Calculations with r2SCAN in VASP 6.6.1 were used to find the share of N replaced by C at which TaNbN2 (Pm) has a volume per atom of 11.95 Å³, within 0.01 Å³. The settings at which runs are possible are limited to 0, 16.7, 66.7, 83.3 and 100 %.

The search was started at 16.7 %, where 11.56 Å³ was obtained. Too low a value was obtained, and one run does not show which way to go. A second run at 0 % gave 11.44 Å³.

A straight line through the last two runs reaches the target at about 71 %. The nearest available setting, 66.7 %, was run next and gave 11.95 Å³. With this result the target of 11.95 Å³ is reached within the tolerance, and the search was ended after three runs.